A screen of crystals that contain phosphorus by maximum zone-centre phonon frequency without LO shift

The search covers 9 crystals that contain phosphorus, looking for a maximum zone-centre phonon frequency without LO shift of 506.4 cm⁻¹ with a tolerance of 10.0 cm⁻¹. Each candidate is calculated separately with PBEsol in the unnamed plane-wave code. Earlier calculations provide the bulk modulus of all candidates, as summarized below.

| candidate | bulk modulus (GPa) |
|---|---|
| Al2In2SbP3 (Amm2) | 66.66 |
| GaIn4Sb2P3 (Imm2) | 57.17 |
| Ca6As3P (R-3m) | 39.78 |
| AlGa4InP6 (R3) | 81.24 |
| BaLiP (P-62m) | 40.12 |
| HfTiPC (P4/mmm) | 180.19 |
| NbAlPC (P3m1) | 138.47 |
| Ba2Ag2AsP (P-6m2) | 55.71 |
| Nb2P3 (P-6m2) | 156.44 |

Within crystals that contain phosphorus, those with a higher bulk modulus have mostly shown a higher maximum zone-centre phonon frequency without LO shift in earlier results, and the selection follows this rule. For Ca6As3P, the first candidate, the result is 265.9 cm⁻¹. The value is too low, which points to a higher bulk modulus. The next candidate, NbAlPC at 138.47 GPa, gives 620.9 cm⁻¹. The value is too high, which points to a lower bulk modulus. The next candidate, AlGa4InP6 at 81.24 GPa, gives 436.2 cm⁻¹. After three runs, the search stops short of its aim. The accumulated results and the guiding rule place the bulk modulus of the wanted crystal between 81.24 GPa and 138.47 GPa. None of the remaining candidates lies in that interval, and the nearest value obtained was 436.2 cm⁻¹, for AlGa4InP6.